Tuning the lattice parameter a of AlSiTe (R-3m) by share of Te replaced by S

We look for the share of Te replaced by S that brings the lattice parameter a of AlSiTe (R-3m) to 6.5817 Å, to within 0.0300 Å, with rVV10 calculations run in the unnamed plane-wave code. You can run the calculation at 0, 25, 50, 75 and 100 %, but at no other setting.

A first calculation at 25 % yields 6.8602 Å. Too high. With a single point the direction is unknown, so we try 50 %, which gives 6.6978 Å. A straight line through the last two runs reaches the target near 68 %. The nearest available setting is 75 %, which gives 6.5926 Å. The result is close enough to 6.5817 Å, and the search ends here.